Selecting crystals of space group R3m by their Young's modulus

We looked for a Young's modulus of 36.7 GPa, within 9.0 GPa, among 15 crystals of space group R3m. One candidate at a time was calculated with PET-OMAD-S in UPET.

The table below lists the volume per atom of each candidate, taken from earlier calculations.

```
candidate,volume per atom (Å³)
MgZnO2,11.870
Al2In2Sb3P,29.261
CdSnBiSb,35.622
Zn5Te3Se2,25.739
Ta3Al2Si2C3,12.706
NbSnC2,14.987
GaInB2N4,9.428
Ga2In5As6N,24.728
Y2ScInN4,13.039
Si7GeC8,10.538
BeHg4Te4Se,30.869
MgCdSe2,27.161
Ga3InSb4,30.009
Si6SnC,18.599
In5As3N2,22.723
```

The search is guided by a trend seen in earlier results for crystals of space group R3m. In these, a larger volume per atom is mostly accompanied by a lower Young's modulus.

1. Si7GeC8 was calculated first and gave a Young's modulus of 399.8 GPa.
2. To lower the result, the next candidate needed a larger volume per atom. CdSnBiSb, with 35.622 Å³, gave 26.9 GPa.
3. To raise the result, the next candidate needed a smaller volume per atom. BeHg4Te4Se, with 30.869 Å³, gave 36.1 GPa.

It is therefore the crystal that was looked for. The search required three runs.